Among 16 crystals of space group Amm2 that contain oxygen, one with an effective hole mass of 1.01 mₑ, within 0.05 mₑ, was sought. Candidates were calculated one after another with r2SCAN, using GPAW. The following table lists the minimum direct gap of every candidate, as obtained in earlier calculations.

| candidate | minimum direct gap (eV) |
|---|---|
| Sr2HfTiO6 | 3.3 |
| KScZr2O6 | 4.2 |
| NbAlPb2O6 | 1.8 |
| MgCd3O4 | 0.7 |
| Ti2SnPbO6 | 1.8 |
| SrTi3Pb2O9 | 2.7 |
| MgZn2CdO4 | 1.1 |
| SnPbO3 | 3.0 |
| CaZn3O4 | 1.7 |
| KHf2BiO6 | 4.4 |
| NbPb2BiO6 | 2.2 |
| SrCaTi2O6 | 2.9 |
| ScTaPb2O6 | 3.3 |
| Y3BiSe2O4 | 2.6 |
| KLaHf2O6 | 4.3 |
| TiGeO3 | 2.5 |

In earlier results for crystals of space group Amm2 that contain oxygen, those with a larger minimum direct gap tended to have a larger effective hole mass. Candidates were chosen with this in mind.

The search began with MgZn2CdO4, which gave 0.67 mₑ. To raise the value, NbAlPb2O6 was calculated next, its minimum direct gap being 1.8 eV and thus larger. The result was 0.51 mₑ. The value for NbAlPb2O6 ran against the rule of thumb. The minimum direct gap was therefore not the only factor. To raise the value, SnPbO3 was calculated next, its minimum direct gap being 3.0 eV and thus larger. The result was 0.98 mₑ. The crystal therefore met the requirement, and the search stopped here.